Using PBE0 in VASP 6.6.1, we calculated the band gap of one candidate at a time, looking among 12 crystals of space group R3m for a value of 2.32 eV within 0.10 eV. The structures used here had first been relaxed with a different method, r2SCAN.

The mean atomic mass of each candidate was already known and was listed in the table below.

| candidate | mean atomic mass (u) |
|---|---|
| TiSiC2 | 24.99 |
| GaInSb2 | 107.02 |
| HfSiC2 | 57.65 |
| ScGe3H3O6 | 27.84 |
| MgZn4S5 | 44.61 |
| MnCdTe2 | 105.64 |
| CuSiSbS | 61.36 |
| ZrSiC2 | 35.83 |
| Si7Ge | 33.65 |
| AlGaIn2P4 | 56.28 |
| Ti4PdPt3SiSn3 | 105.61 |
| CdHg3S4 | 105.30 |

Earlier data on crystals of space group R3m showed a higher mean atomic mass mostly paired with a smaller band gap. The next candidate was chosen with this in mind.

We began with TiSiC2 and obtained 2.79 eV. Since the last result was too high, a candidate with a higher mean atomic mass was taken. For MgZn4S5 (44.61 u), 4.15 eV was obtained. The result for MgZn4S5 moved away from the target, against the rule of thumb, so mean atomic mass was not all that counted. The search went on. Since the last result was too high, a candidate with a higher mean atomic mass was taken. For GaInSb2 (107.02 u), 0.74 eV was obtained. The last value fell short of the target, so AlGaIn2P4, with its lower mean atomic mass of 56.28 u, was calculated next, giving 2.38 eV. With the value inside the tolerance around the target of 2.32 eV, this crystal was the answer, found after four runs.